Target: a volume per atom of 17.382 Å³ for MgS (rock salt), tolerance 0.100 Å³. Variable: share of S replaced by Se. Calculations: PBEsol in ABINIT. The set of permitted settings is 0, 62.5, 75 and 100 %. Runs outside this set are not possible.

Starting at 62.5 %, the calculation gives 19.191 Å³. This is above the target. One run does not show which direction to go, so a second run is made at 75 %. It gives 19.553 Å³. A straight line through the last two runs reaches the target at about 0 %. The nearest available setting is 0 %, which gives 17.409 Å³. The result meets the target of 17.382 Å³ within tolerance. The search ends after three runs.